Which of the films with (11-20) faces that contain sulfur has the wanted surface energy

This page tracks a search among 13 films with (11-20) faces that contain sulfur. The goal is a surface energy of 0.660 J/m², give or take 0.020 J/m². Candidates are calculated one by one with PET-OMAD-S+D3(BJ) in UPET 0.3.1. Earlier calculations cover the mean nearest-neighbour distance of each candidate. The values are collected in this table.

```
candidate,crystal structure,film,mean nearest-neighbour distance (Å)
Zn2SeS(11-20),P3m1,7.8 Å,2.2930
ZnCdSeS(11-20),R3m,4.1 Å,2.3312
Al2CS(11-20),R3m,10.4 Å,1.9980
MgZnHgS3(11-20),P3m1,7.9 Å,2.3453
MgZnSeS(11-20),R3m,8.0 Å,2.3286
Zn2Cd2TeS3(11-20),P3m1,10.1 Å,2.3822
Zn4CdS5(11-20),R3m,3.8 Å,2.2600
In2S3(11-20),R-3,6.5 Å,2.4479
ZnS(11-20),wurtzite,5.7 Å,2.2569
Hg3TeS2(11-20),P3m1,8.5 Å,2.5191
Mg5SeS4(11-20),R3m,6.0 Å,2.3905
Cd5SeS4(11-20),R3m,6.2 Å,2.4722
Cd2SeS(11-20),R3m,4.2 Å,2.4768
```

The choice is guided by earlier results for films with (11-20) faces that contain sulfur. They show that a larger mean nearest-neighbour distance mostly comes with a lower surface energy.

We start with MgZnHgS3(11-20). The result is 0.631 J/m². The result is below the target. The next candidate should have a smaller mean nearest-neighbour distance. We take ZnCdSeS(11-20), whose mean nearest-neighbour distance is 2.3312 Å, and get 0.564 J/m². ZnCdSeS(11-20) went the wrong way. The mean nearest-neighbour distance alone does not decide the outcome. Since the value is too low, we look for a smaller mean nearest-neighbour distance. Zn2SeS(11-20) has 2.2930 Å. It gives 0.649 J/m². This is the crystal the search was after. It took three runs to find it.